Which of 12 point defects in crystals that contain oxygen has a defect formation energy of 5.411 eV, within 0.400 eV? To find out, the defect formation energy is calculated with MACE-MPA-0 in MACE, one candidate at a time. What earlier calculations tell us about the outward shift of the neighbours of the candidates is summarised in this table.

| candidate | crystal structure | defect | mean outward shift of neighbours (Å) |
|---|---|---|---|
| Cu5Ag3O4 | Cm | O vacancy (next to 2 Cu), cell of 23 atoms | -0.29 |
| Ba2TaAlO6 | P4/mmm | Ta vacancy, cell of 39 atoms | 0.25 |
| Mg2GeSnO6 | R3 | Ge-on-Mg antisite (site 1 of 2), cell of 40 atoms | 0.03 |
| GeSn3O8 | Cmmm | O vacancy (site 1 of 3), cell of 47 atoms | 0.01 |
| Bi2S2O | – | S vacancy (1-fold site), sheet, cell of 19 atoms | -0.91 |
| Zn2Al3InO8 | Cm | Al vacancy (site 1 of 3), cell of 27 atoms | 0.20 |
| ZnCd5O6 | P-3m1 | O vacancy (site 3 of 3), cell of 35 atoms | 0.06 |
| AlInCdO4 | Cm | In vacancy, −1.6% biaxial strain in the (11-20) plane, cell of 27 atoms | 0.24 |
| CaMgC2O6 | R-3 | C vacancy, cell of 39 atoms | -0.24 |
| Sc2GaInO6 | R3 | Ga vacancy, cell of 39 atoms | 0.24 |
| NaLiTa2O6 | R3 | Ta-on-Li antisite, cell of 40 atoms | -0.10 |
| La2LuScO6 | Pm | O vacancy (site 4 of 6), cell of 29 atoms | 0.16 |

For point defects in crystals that contain oxygen, previous calculations show that those with a larger outward shift of the neighbours usually also have a higher defect formation energy, and the search makes use of this trend.

The search starts with the Ta vacancy in Ba2TaAlO6, which gives 13.744 eV. The value lies above the target. A smaller outward shift of the neighbours is needed, and the O vacancy in Cu5Ag3O4, with -0.29 Å, gives 1.973 eV. On a linear estimate from the last two results, the target lies at an outward shift of the neighbours near -0.13 Å. The Ta-on-Li antisite in NaLiTa2O6, with -0.10 Å, is the closest of the remaining crystals and gives 3.707 eV. A straight line through the last two results puts the target at an outward shift of the neighbours of about 0.09 Å. Of the crystals left, the O vacancy in ZnCd5O6 comes closest with 0.06 Å, and it gives 3.341 eV. With the O vacancy in ZnCd5O6, the value went the wrong way, which shows that the outward shift of the neighbours is not the only thing that matters. Even so, the search carries on. Since the value is below the target, the search moves to a crystal with a larger outward shift of the neighbours, namely the In vacancy in AlInCdO4 (0.24 Å), which gives 7.560 eV. A linear estimate places the target at an outward shift of the neighbours of around 0.15 Å, so the next candidate is the O vacancy in La2LuScO6, whose outward shift of the neighbours is 0.16 Å. It gives 5.253 eV. This result is close enough to the target of 5.411 eV, which makes this crystal the one sought.